The aim is a density of 8.027 g/cm³ (tolerance 0.009 g/cm³) for ZrRuP (P-62m), to be reached by varying the biaxial strain in the (11-20) plane. Calculations use r2SCAN in VASP 6.6.1. The accessible settings are restricted to -1, -0.5, 0, +0.5 and +1 %.

Starting from 0 %, the calculation gives 8.116 g/cm³. The value obtained so far is too high. It is known that stretching a crystal usually lowers its density, so the search moves to +0.5 % and obtains 8.070 g/cm³. A linear estimate from the last two points places the target near +0.97 %. We run the closest setting, +1 %, and obtain 8.024 g/cm³. The search is complete after three runs, since this value matches the target within the tolerance.